This brief records a search among 12 crystals that contain platinum for a longitudinal speed of sound of 3.936 km/s (tolerance 0.070 km/s). Each candidate is calculated in turn with UPET at the PET-OMAD-S level.

The table below lists the volume per atom of each candidate, taken from previous calculations.

\begin{tabular}{lr}
\hline
candidate & volume per atom (Å³) \\
\hline
InPt2 (cubic Laves) & 17.6 \\
PtAsN (P2\_13) & 13.2 \\
AlCuPt2 (P4/mmm) & 13.6 \\
YPtBi (half-Heusler) & 24.5 \\
Ti3Pt (Pm-3n) & 15.4 \\
CuPtMo6 (Pm-3) & 14.8 \\
In2Pt8Sb (P4/mmm) & 16.8 \\
ZnPt (P4/mmm) & 13.9 \\
GaPt (P2\_13) & 14.7 \\
AgPtIr3 (R3m) & 14.7 \\
NiPt3Si8 (Pm-3m) & 15.2 \\
PdPtSn8 (C222) & 23.4 \\
\hline
\end{tabular}

Previous calculations on crystals that contain platinum show that a lower longitudinal speed of sound is mostly found together with a larger volume per atom. The next candidate is chosen with this in mind.

The search starts with Ti3Pt, and the result is 5.242 km/s. Since the value exceeds the target, the next candidate has a larger volume per atom. This is YPtBi (24.5 Å³), which yields 3.682 km/s. From the last two results, a straight line indicates a volume per atom of roughly 23.0 Å³. PdPtSn8, whose volume per atom of 23.4 Å³ is nearest among those left, gives 3.244 km/s. Against expectation, PdPtSn8 gives a value further from the target. Volume per atom evidently does not decide the outcome alone, and the search proceeds. Being too low, the last result points to a smaller volume per atom. InPt2, with 17.6 Å³, is calculated next and gives 3.650 km/s. Being too low, the last result points to a smaller volume per atom. In2Pt8Sb, with 16.8 Å³, is calculated next and gives 3.963 km/s. This candidate satisfies the target within the tolerance, which completes the search after five runs.